**Finding the biaxial strain in the (0001) plane that gives WMo3Te7Se (P3m1) a target band gap**

Problem: find the biaxial strain in the (0001) plane for which the band gap of WMo3Te7Se (P3m1) is 0.34 eV, within 0.02 eV. Method: calculations with rev-vdW-DF2, carried out in CP2K 2026.2. All crystal structures had first been relaxed with r2SCAN+rVV10, and the calculations start from these. Keep in mind that the crystal can be computed at -1.5, -0.75, 0, +0.75 and +1.5 % only.

At 0 %, the first calculation gives 0.46 eV. This is too high, and a single run does not show which way to go, so a second run is made at -1.5 %. It gives 0.70 eV. A straight line through the last two runs reaches the target at about +0.75 %. The nearest available setting is +0.75 %, which gives 0.33 eV. The search is therefore complete after three runs, with the result within the tolerance.